Search for a chosen mean nearest-neighbour distance among crystals of space group P6_3mc

Calculations with LDA in VASP 6.6.1 search 15 crystals of space group P6_3mc for a mean nearest-neighbour distance of 1.882 Å, within 0.030 Å. One candidate is calculated at a time. The table lists the candidates with their known mean atomic mass.

\begin{tabular}{lr}
\hline
candidate & mean atomic mass (u) \\
\hline
In3AsP2 & 80 \\
MgS & 28 \\
WSiC2 & 59 \\
SiC & 20 \\
TaAlMoC & 79 \\
ZnS & 49 \\
ZrNiGe & 74 \\
HfNiGe & 103 \\
SiGe & 50 \\
K5AuAsP & 62 \\
TiNbFe4 & 61 \\
TaNiGe & 104 \\
NbSeO & 63 \\
Al2GaN3 & 28 \\
HfTiC2 & 63 \\
\hline
\end{tabular}

Earlier results for crystals of space group P6_3mc suggest a rule. A higher mean atomic mass mostly comes with a larger mean nearest-neighbour distance. Candidates were chosen with this in mind.

The search begins with WSiC2, which gives 1.920 Å. This exceeds the target. SiGe is chosen next, since its mean atomic mass of 50 u is lower. The result is 2.389 Å. The result for SiGe goes against the rule of thumb. It lies further from the target. Factors other than the mean atomic mass matter as well. The search goes on. To lower the result, SiC, with a lower mean atomic mass of 20 u, is calculated next: 1.878 Å. This crystal is the one sought. The search needed three runs in total.